Which biaxial strain in the (0001) plane gives MgZnO2 (R-3m) the minimum direct gap we want?

For MgZnO2 (R-3m), which biaxial strain in the (0001) plane gives a minimum direct gap of 4.5 eV, within 0.1 eV? I find out by running HSE06@PBE calculations in GPAW 26.7.0. All calculations start from structures relaxed with another method, PBEsol. You can choose among -2.4, -1.2, 0, +1.2 and +2.4 %, since these are the settings at which runs can be done.

Starting at 0 %, I obtain 4.8 eV.

Since the result is too high and one run shows no direction, I add a run at +2.4 %. It gives 4.5 eV.

This is within the tolerance of the target, so I stop here after two runs.